Finding a chosen minimum direct gap among crystals that contain germanium

Here the question is which of 9 crystals that contain germanium gives a minimum direct gap of 3.435 eV. A deviation of 0.200 eV is allowed. The minimum direct gap is calculated candidate by candidate, using PBE in VASP. The crystal structures were relaxed beforehand with r2SCAN.

The table below shows the known mean atomic mass of each candidate.

| candidate | mean atomic mass (u) |
|---|---|
| SiGe (P-6m2) | 50.36 |
| In2Ge3O6 (I4/mmm) | 49.41 |
| SiGeO4 (P2_1) | 27.45 |
| Ge4SnTe4Se (Cm) | 99.86 |
| Ge3SnTe4 (C2/m) | 105.88 |
| SiGeO4 (Fmmm) | 27.45 |
| Si2Ge2Sn (Cm) | 64.03 |
| Si3GeSeN4O (P1) | 30.79 |
| SiGe (P6_3mc) | 50.36 |

Earlier results for crystals that contain germanium show a trend. Those with a higher mean atomic mass mostly have a smaller minimum direct gap. This guides the choice.

SiGe (P-6m2) is calculated first. The result is 0.517 eV.

That is too low. So the next crystal should have a lower mean atomic mass. The choice is SiGeO4 (P2_1), with a mean atomic mass of 27.45 u. It gives 4.558 eV.

A linear estimate points to a mean atomic mass of roughly 33.82 u. Of the remaining crystals, Si3GeSeN4O is closest, with 30.79 u. The calculation gives 3.772 eV.

This lies above the target. A higher mean atomic mass should help. In2Ge3O6 is taken next, with a mean atomic mass of 49.41 u. The result is 0.988 eV.

Consider where the search now stands. Judging by the results and the search rule, the wanted mean atomic mass lies between 30.79 u and 49.41 u. Every candidate still untried falls outside this interval. The best result so far is that of Si3GeSeN4O. It reached 3.772 eV. The search therefore closes without a match.